Our target is a band gap of 5.630 eV, within 0.200 eV, among 9 crystals that contain silicon. The band gap is calculated one crystal at a time with PBEsol in CP2K. The structures used here had already been relaxed with r2SCAN. We start from the known mean atomic mass of each candidate:

| candidate | mean atomic mass (u) |
|---|---|
| NiPtSi2 (Pmn2_1) | 77.5 |
| W2SiGe (Pmmm) | 117.1 |
| Si7GeC8 (Cm) | 22.8 |
| Si3Sn (P3m1) | 50.7 |
| ZrSiO4 (P-6m2) | 30.6 |
| Si3Ge3N8 (C2) | 29.6 |
| Al2SiO5 (Cmcm) | 20.3 |
| Ba3Al2Si2 (Immm) | 74.6 |
| HfSi2N4 (Imma) | 41.5 |

Among crystals that contain silicon, a higher mean atomic mass mostly goes with a smaller band gap, according to earlier results. That helps us pick the next candidate.

The first candidate, Si3Sn, comes out at 0.000 eV. Since the result is below the target, we pick Al2SiO5, with a lower mean atomic mass of 20.3 u. Result: 5.711 eV. This crystal meets the target, and we stop after two runs.